Search for the pressure that gives BeTe (zinc blende) the wanted longitudinal speed of sound

The aim is to find the pressure at which BeTe (zinc blende) has a longitudinal speed of sound of 4.719 km/s (within 0.020 km/s), using PBEsol calculations carried out with VASP. Runs are restricted to 0, 2, 4 and 6 GPa.

At 2 GPa, the initial value is 4.847 km/s. A second run at 0 GPa is needed, since the first value lies above the target and says nothing about the direction. It returns 4.724 km/s. This lies within the tolerance, so the search ends here.